At what biaxial strain in the (0001) plane is the volume per atom of ReO3 (P6_322) equal to 11.492 Å³, within 0.050 Å³? We settle this with PBE calculations in CP2K 2026.2. In this set of calculations, runs are possible at -3, -1.5, 0, +1.5 and +3 % and nowhere in between.

Starting at −1.5 %, we obtain 11.267 Å³. We are too low at the moment. Recall that stretching a crystal usually gives it more volume. Following that, we try 0 % next, which gives 11.493 Å³. This is within the tolerance, and no further runs are needed.